Matching a target elastic constant C13 within crystals of space group P4/mmm that contain chlorine

Which of these 11 crystals of space group P4/mmm that contain chlorine reaches an elastic constant C13 of 25 GPa (within 1 GPa)? We check one candidate after another with PBE calculations in GPAW 26.7.0. Earlier calculations give the formation energy for each candidate:

| candidate | formation energy (eV/atom) |
|---|---|
| CsSnICl2 | -1.34 |
| CsBaBr2Cl | -2.17 |
| Mg2CdPI2Cl | -0.73 |
| LiAgCl2 | -1.12 |
| CsPbBr2Cl | -1.45 |
| Sc2PBrCl2 | -1.51 |
| Sc2PCl3 | -1.63 |
| LiAgBrCl | -1.04 |
| Mg2CdBiCl3 | -0.95 |
| CuAgCl2 | -0.30 |
| Mg2CdSbCl3 | -1.03 |

To choose among the candidates, we lean on earlier results for crystals of space group P4/mmm that contain chlorine. In those, a higher formation energy mostly came with a higher elastic constant C13.

Our first calculation is for Sc2PBrCl2. The result is 12 GPa. Too low, so the next candidate should have a higher formation energy. We take Mg2CdSbCl3 (-1.03 eV/atom) and get 25 GPa. This crystal meets the target of 25 GPa within the tolerance, and the search ends.